At which biaxial strain in the (010) plane does the density of Al7Co2Ni5 (P2/m) reach 6.038 g/cm³, within 0.009 g/cm³? We answered this with calculations using MEAM in LAMMPS. The available runs are restricted to -1.2, 0, +1.2 and +2.4 %, and intermediate settings were not computed.

Starting at 0 %, we obtain 5.973 g/cm³. It is known that stretching a crystal usually lowers its density. As the value so far is too low, the search turned to -1.2 %, where the result was 6.034 g/cm³. The target, 6.038 g/cm³, is thus reached within the tolerance after two runs, and the search ends.